Using GPAW at the r2SCAN level, we searched for the pressure giving Co4Si3Ge (R3) a mean nearest-neighbour distance of 2.295 Å, within 0.003 Å. The settings open to us are limited to 0, 3, 6 and 12 GPa.

A first calculation at 0 GPa yields 2.318 Å. At this stage the value is too high. Given that pressure usually brings the atoms closer together, the next setting is 6 GPa, at 2.304 Å. A straight line through the last two runs reaches the target at about 9.9 GPa. The nearest available setting is 12 GPa, which gives 2.290 Å. No setting meets the tolerance. The target of 2.295 Å lies between the results for the neighbouring settings 6 GPa and 12 GPa, but neither is close enough. The closer is 12 GPa, at 2.290 Å. A straight line between the two results reaches the target at about 9.9 GPa.